The question is which share of Zn replaced by Hg brings the density of MgZnO2 (P-4m2) to 4.54 g/cm³, within 0.20 g/cm³. Calculations with MACE-MPA-0 in MACE answer it. The set of possible settings is limited to 0, 33.3, 66.7 and 100 %.

Run one is at 66.7 %. It gives 6.26 g/cm³. The value is too high, and one run gives no direction. So the next run is at 0 %. It gives 4.12 g/cm³. The target lies between the results at 0 % and 66.7 %. The next run is at 33.3 %, between the two. It gives 5.28 g/cm³. No setting meets the target. The neighbouring settings 0 % and 33.3 % bracket 4.54 g/cm³. Neither result is within the tolerance. The closer one is 0 %, at 4.12 g/cm³. A straight line between the two reaches 4.54 g/cm³ at about 12 %.